Among 10 chlorine-doped crystals, we look for one with a maximum gap near the Fermi level of 2.17 eV, to within 0.10 eV. Candidates are calculated one after another with r2SCAN in the unnamed plane-wave code.

Earlier calculations give the distance to the site's neighbours for each candidate, as listed below.

\begin{tabular}{lrrr}
\hline
candidate & crystal structure & defect & mean distance to neighbours (Å) \\
\hline
SrRu2O6 & P-31m & Cl-doped, cell of 27 atoms & 2.4360 \\
CdCuAgSiS4 & I-4 & Cl-doped, cell of 32 atoms & 2.8433 \\
Ta2O5 & Cmmm & Cl-doped, cell of 28 atoms & 2.4720 \\
GaAgSe2 & I-42d & Cl-doped, cell of 32 atoms & 2.7428 \\
NbAlO4 & Pbcn & Cl-doped, cell of 48 atoms & 2.3663 \\
CdHgTeS & P-4m2 & Cl-doped, cell of 32 atoms & 2.9757 \\
Zn3Cd2Te2S3 & R3m & Cl-doped, cell of 40 atoms & 2.6908 \\
Ga6Se5S & – & Cl-doped, sheet, cell of 36 atoms & 2.5329 \\
MgHgTe2 & I-42d & Cl-doped, cell of 40 atoms & 3.0899 \\
Na2MgC2O6 & R-3 & Cl-doped, cell of 44 atoms & 2.4228 \\
\hline
\end{tabular}

The choice is guided by earlier results for chlorine-doped crystals: in these, a larger distance to the site's neighbours mostly comes with a smaller maximum gap near the Fermi level.

1. For Cl-doped GaAgSe2, the first candidate, the calculated maximum gap near the Fermi level is 0.75 eV.
2. Too low. Next is a crystal with a smaller distance to the site's neighbours, namely Cl-doped Na2MgC2O6 (2.4228 Å), which gives 2.43 eV.
3. Linear estimate: distance to the site's neighbours about 2.4723 Å. Nearest remaining candidate: Cl-doped Ta2O5, 2.4720 Å. Result: 2.92 eV.
4. For Cl-doped Ta2O5, the value moved away from the target. This shows that the distance to the site's neighbours is not the only factor. We continue. To lower the result, Cl-doped Zn3Cd2Te2S3 is taken next, with a larger distance to the site's neighbours of 2.6908 Å. It gives 0.76 eV.
5. A line through the last two points meets the target at a distance to the site's neighbours of about 2.5480 Å. Cl-doped Ga6Se5S, with 2.5329 Å, lies closest and yields 2.18 eV.

The result is within the tolerance, so this is the crystal that was looked for.